Using VASP 6.6.1 with PBEsol, we determined which biaxial strain in the (001) plane brings the density of CaLiSb (P4/nmm) to 3.80 g/cm³, allowing a deviation of 0.01 g/cm³. Runs are available at 0, +1, +2 and +3 % and at no other settings.

A calculation at 0 % gives a value of 3.84 g/cm³.
The value obtained so far is too high. Since stretching a crystal usually lowers its density, the next run was made at +2 %, which gives 3.77 g/cm³.
The last two values, joined by a straight line, point to about +1.1 %. Since +1 % is the closest available setting, it was used next and gives 3.80 g/cm³.
This meets the target within the tolerance, and the search is therefore complete.